For Ga4Se3S (R3m), the biaxial strain in the (0001) plane is sought at which the volume per atom equals 23.92 Å³ within a tolerance of 0.05 Å³. The calculations use PBE+D3(BJ) in VASP 6.6.1. At settings other than -1.6, -0.8, 0, +0.8 and +1.6 %, no runs could be done.

A first run is made at 0 %. It gives 23.63 Å³. It is known that stretching a crystal usually gives it more volume. With the current value too low, the search therefore moves to +1.6 %, where the result is 24.14 Å³. By a linear estimate based on the last two runs, the target lies at about +0.91 %. The next run is therefore at +0.8 %, with the result 23.89 Å³. This lies within the tolerance, and the search ends after three runs.

For reference, the complete sequence of runs is given below.

```
strain (%)	volume per atom (Å³)
0	23.63
1.6	24.14
0.8	23.89
```